Target: a lattice parameter c of 6.8478 Å for Cd2SeS (P3m1), within 0.0040 Å. The pressure is varied. Runs use Stillinger-Weber in LAMMPS 22 Jul 2025. Runs are available only at 0, 0.5, 1, 1.5 and 2 GPa.

Starting at 0 GPa gives 6.8677 Å. The value so far is too high. Since pressure usually shortens the lattice parameters, the next setting is 1 GPa. It gives 6.8290 Å. A straight line through the last two runs reaches the target at about 0.51 GPa. The nearest setting available is 0.5 GPa. It gives 6.8482 Å. That is close enough to 6.8478 Å. Search done after three runs.

All runs are listed below in the order in which they were made.

```
pressure (GPa)   c (Å)
0               6.8677
1               6.8290
0.5             6.8482
```